Finding the share of Te replaced by Se that gives CdTe (zinc blende) a chosen mean nearest-neighbour distance

For CdTe (zinc blende), the mean nearest-neighbour distance is to reach 2.708 Å, within 0.006 Å. The share of Te replaced by Se needed for this is found with r2SCAN calculations in VASP 6.6.1. Values can be obtained at 0, 25, 50, 75 and 100 %, but not in between.

At 50 %, the first run gives 2.719 Å. This is above the target. A second run, at 25 %, is needed to find the direction. It gives 2.746 Å. The last step went the wrong way. The next run is at 100 %, on the other side. It gives 2.658 Å. Since the target lies between the values at 50 % and 100 %, the next run is at 75 %. This gives 2.689 Å. Neither 50 % nor 75 % reaches 2.708 Å within the tolerance, though the target lies between their results. These two settings are neighbours, so no setting fits. Of the two, 50 % is closer, with 2.719 Å. A straight line through both results meets the target near 59 %.